## Finding the pressure at which TiWO5 (I4mm) reaches a given density

We want to find the pressure that brings the density of TiWO5 (I4mm) to 4.839 g/cm³, with a tolerance of 0.030 g/cm³, using r2SCAN calculations in VASP 6.6.1. We are restricted to the settings 0, 4, 8, 12 and 16 GPa, and no other runs can be performed.

Our first run is made at 0 GPa, and it gives 4.244 g/cm³.

So far the value is too low. Since pressure raises the density, the next setting should lie on the side that corrects this, and we therefore try 8 GPa, which gives 4.495 g/cm³.

From a linear estimate through the last two runs, the target should lie near 19.0 GPa. The closest setting on offer is 16 GPa, which gives 4.825 g/cm³.

The result lies within the tolerance, and the search for 4.839 g/cm³ is complete after three runs.